Which of 11 point defects in crystals that contain gallium has a change in volume per atom of 0.972 %, within 0.100 %? To find out, the change in volume per atom was calculated for one candidate after another with GFN1-xTB in tblite 0.8.0.

For each of the candidates, the distance to the site's neighbours is known from previous calculations. These values are given below.

```
candidate    crystal structure                      defect  mean distance to neighbours (Å)
AlGaAsP                   Pmm2  Hg-doped, cell of 32 atoms                             2.66
Al5GaP6                   C222                      20% Si                             2.30
GaIn5As3P3                P3m1  Sn-doped, cell of 48 atoms                             2.54
Ga8As7P                     Pm                    6.25% Sn                             2.67
Ga3InAs4                  P3m1  Sb-doped, cell of 48 atoms                             2.64
Al2Ga4As5P                P3m1  In-doped, cell of 36 atoms                             2.66
GaAs               zinc blende  Al-doped, cell of 32 atoms                             2.43
AlGa2As3                Cmc2_1  Te-doped, cell of 24 atoms                             2.66
Al2Ga4SbAs5                 Pm  Te-doped, cell of 48 atoms                             2.64
AlGa5As6                  P3m1  Pb-doped, cell of 36 atoms                             2.78
AlGaInAs3                 P3m1  Pb-doped, cell of 24 atoms                             2.76
```

Previous results indicate that, for point defects in crystals that contain gallium, those with a larger distance to the site's neighbours tend to have a larger change in volume per atom as well. I used this to select the candidates. I began with Al-doped GaAs, which gives -0.660 %. As this is too low, a crystal with a larger distance to the site's neighbours was needed, and Te-doped Al2Ga4SbAs5, at 2.64 Å, gives 0.887 %. The result is within the tolerance of the target, which means this is the crystal being looked for. The search took two runs.